## Finding the biaxial strain in the (001) plane that gives Ba2ScNbO6 (P4/mmm) a specified in-plane stress

The task is to find the biaxial strain in the (001) plane at which the in-plane stress of Ba2ScNbO6 (P4/mmm) reaches -2.891 GPa, within 0.500 GPa. This is answered by calculations with MACE-MPA-0 in MACE 0.3.16. A run may be performed at each of the settings -1.6, -0.8, +0.8 and +1.6 %, but at no other setting.

The first run, at +1.6 %, gives 4.529 GPa. The result so far is too high, and since more stretching needs more tensile stress, the setting +0.8 % is the appropriate next step. It gives 2.352 GPa. The straight line through the two most recent results meets the target at roughly -1.13 %. At -0.8 %, the nearest setting available, the result is -2.554 GPa. This lies within the tolerance of the target value, and no further runs are needed.